For TiReS4 (P-3m1), the pressure was sought at which the calculated lattice parameter a equals 3.264 Å within 0.005 Å. All runs used rev-vdW-DF2 in VASP 6.6.1. At 0, 1, 2, 3 and 4 GPa, and at no other setting, runs could be performed.

The first run, at 1 GPa, gives 3.280 Å. Given that pressure usually shortens the lattice parameters, and that the value so far is too high, the next setting is 3 GPa. It gives 3.242 Å. Next, 2 GPa is chosen as the available setting nearest to 1.8 GPa, where a straight line through the last two results meets the target. It gives 3.255 Å. Although 3.264 Å falls between the results for the neighbouring settings 1 GPa and 2 GPa, neither comes within the tolerance. Of the two, 2 GPa is closer, giving 3.255 Å. Interpolating linearly between them places the target at about 1.6 GPa.

Below, the complete set of runs described in this section is given in the sequence in which they were made.

| pressure (GPa) | a (Å) |
|---|---|
| 1 | 3.280 |
| 3 | 3.242 |
| 2 | 3.255 |